Using PET-OMat-S in UPET, we calculate the bulk modulus of 12 crystals of space group R3m that contain silicon one by one until one comes within 5.0 GPa of 144.0 GPa. Earlier calculations give the volume per atom for each candidate:

```
candidate       volume per atom (Å³)
CoNiPdPtSi8                   14.623
Si2Sn3                        29.557
Co2NiIrSi8                    13.638
Si2Ge3Sn5                     29.318
LiFe3Co3Si2Ge2                12.065
Si13Ge                        20.616
Si4Ge3SnC8                    11.830
Si9Ge                         20.700
HfNbSiC                       14.986
Si4Pb                         24.035
Li2CdSiGe2                    19.384
Si5Sn3                        25.910
```

To choose among the candidates, we lean on earlier results for crystals of space group R3m that contain silicon. In those, a larger volume per atom mostly came with a lower bulk modulus.

First up is LiFe3Co3Si2Ge2, with a bulk modulus of 157.7 GPa. That is too high. The next candidate, CoNiPdPtSi8, has a larger volume per atom (14.623 Å³) and gives 144.7 GPa. The result falls inside the tolerance, so this crystal is the one we were after.